Problem: which of 14 crystals of space group Cc has a formation energy of -0.71 eV/atom, to within 0.09 eV/atom? We calculate the formation energy with MACE-MPA-0+D3(BJ) in MACE, one candidate at a time.

The table lists the mean atomic mass of the candidates, which is known in advance.

```
candidate  mean atomic mass (u)
Zn4Se3S                    66.3
Ga3SbAs2                   80.1
Mg2SiGeO6                  24.5
AlIn2As3                   80.2
In3SbP2                    88.0
AlIn2P3                    58.3
GaP3O9                     23.6
HfSiN2O                    50.1
Al3AsP2                    36.3
Ga3AsP2                    57.7
ZnSnAsP                    72.5
AlIn2Sb3                  103.7
InCuSeS                    72.3
Al3InAs4                   61.9
```

Earlier results for crystals of space group Cc show that those with a higher mean atomic mass mostly have a higher formation energy. We use this to decide which candidate to try next.

For AlIn2As3, the first crystal we calculate, the formation energy is -0.25 eV/atom. That is too high, so the next candidate has a lower mean atomic mass: Zn4Se3S, with 66.3 u. It gives -0.73 eV/atom. We have found the crystal we were looking for, after two runs.